We wish to determine the biaxial strain in the (001) plane that brings the strain normal to the plane of W3Mo (Fm-3m) to 1.56 %, to within 0.20 %. The calculations are made in Quantum ESPRESSO with PBEsol. The calculations can be carried out only at the following settings: -2, -1, +1 and +2 %.

We begin at -1 % and obtain 0.77 %. Our result is too low, and we use what is known to decide the next step. As a crystal that is stretched in a plane usually gets thinner across it, the appropriate setting is -2 %. With it we obtain 1.56 %. The result meets the target of 1.56 % within the tolerance, and no further runs are needed.